Calculations with PBE in GPAW are used to find, among 10 crystals that contain lead, a crystal whose effective electron mass equals 0.64 mₑ to within 0.01 mₑ. Only one candidate is calculated at a time. Prior to these calculations, all structures had been relaxed with r2SCAN. The following table lists the band gap of the candidates as determined in earlier calculations.

```
candidate,band gap (eV)
Ba2TiPbO6 (P4/mmm),0.84
SnPbCl2F2 (P4mm),2.58
BaZr2PbO6 (Amm2),3.44
SnPbI2F2 (P4mm),1.79
Ba2ZrPbO6 (Fm-3m),2.33
PbClF (P4/nmm),3.41
Ta2Pb3O8 (C2),3.06
SnPbBr2F2 (P4mm),2.08
Pb2TeS (Pmm2),0.54
LaTaPb2O6 (C2/m),1.95
```

The choice of the next candidate was guided by earlier results for crystals that contain lead, according to which the effective electron mass mostly rises with the band gap. For SnPbI2F2, the first candidate, the effective electron mass is calculated to be 0.39 mₑ. Since the value is too low, the search moves to a larger band gap. For PbClF, with 3.41 eV, 0.44 mₑ is obtained. As the value falls short of the target, a candidate with a larger band gap is chosen, namely BaZr2PbO6 (3.44 eV), which yields 0.64 mₑ. This crystal is thus the one sought, and no further candidates were calculated. In total, three runs were made.